# Finding the strain along [0001] under uniaxial stress that gives PbTe (NiAs type) a chosen extinction coefficient at 589 nm

The task is to find the strain along [0001] under uniaxial stress at which PbTe (NiAs type) has an extinction coefficient at 589 nm of 2.919, within 0.020. The calculations are carried out with r2SCAN in VASP 6.6.1. Calculations can only be run at the following settings: -2, -1, 0, +1 and +2 %.

At 0 %, the first calculation gives 2.801.

Since the value is too low and one run cannot indicate the direction, we try -2 % next. This gives 2.572.

From a straight line through the two most recent points, the target lies near +1.0 %. At +1 %, the nearest available setting, the result is 2.915.

This is within the tolerance, so the search stops here.